For LiTiS2 (P-3m1), at which biaxial strain in the (11-20) plane does the product of resistivity and mean free path come to 14.343 ×10⁻¹⁶ Ω m² within 0.020 ×10⁻¹⁶ Ω m²? This is settled by PBEsol calculations in the unnamed plane-wave code. Worth bearing in mind that runs are limited to -0.8, 0, +0.8 and +1.6 %.

Starting at 0 %, the result is 14.160 ×10⁻¹⁶ Ω m².

The result falls short of the target, but one run alone says nothing about the direction, so +0.8 % is tried next and gives 14.330 ×10⁻¹⁶ Ω m².

This meets the target of 14.343 ×10⁻¹⁶ Ω m² to within the tolerance, and the search ends.